## Lattice parameter a of HfTi3O8 (Immm) as a function of share of Ti replaced by Sn

Below, the share of Ti replaced by Sn is varied for HfTi3O8 (Immm) until its lattice parameter a lies within 0.02 Å of 6.16 Å. The calculations were done in VASP 6.6.1 with r2SCAN. Calculations are available only at the following settings: 0, 33.3, 66.7 and 100 %.

Starting at 66.7 %, we obtain 6.32 Å. Too high. Since one point says nothing about the direction, we make a second run at 100 %, which gives 6.42 Å.

A straight line through the two latest points meets the target at roughly 13 %, so the next run is at the nearest available setting, 0 %. It yields 6.05 Å. A linear estimate from the last two runs puts the target near 30 %. We use the closest available setting, 33.3 %, and get 6.17 Å. This meets the target within the tolerance. In total the search took four runs.